How the strain along [110] under uniaxial stress was adjusted to set the transverse strain of B2AsN (P-4m2)

For B2AsN (P-4m2), we looked for the strain along [110] under uniaxial stress at which the transverse strain was -0.494 %, give or take 0.060 %. We ran r2SCAN in GPAW at one setting after another. We restricted ourselves to -3, -1.5, +1.5 and +3 %, because no calculations could be carried out at any other setting.

The first run, at +1.5 %, gave -0.265 %. At this point the value was too high. We knew that a crystal that is stretched in one direction usually shrinks across it, so we chose +3 % as the next setting, on the side that this pointed to. It gave -0.510 %. The value lay within the tolerance, and the search was complete after two runs. By interpolating between the runs, we found that the value would be exactly -0.494 % at about +2.90 %.